The question is at which strain along [100] under uniaxial stress the maximum zone-centre phonon frequency without LO shift of ThFe2Si2 (I4/mmm) reaches 419.57 cm⁻¹, within 0.90 cm⁻¹. I answered it with PET-OMat-S calculations in UPET. The runs are limited to -3.6, -2.4, -1.2 and 0 %.

I started at 0 %. That gives 411.08 cm⁻¹.

My first run sat at the very end of the available settings. Its value came out too low. So the search can only move in one direction. I ran -1.2 % next. The result is 419.03 cm⁻¹. This is close enough to 419.57 cm⁻¹. The search ends after two runs.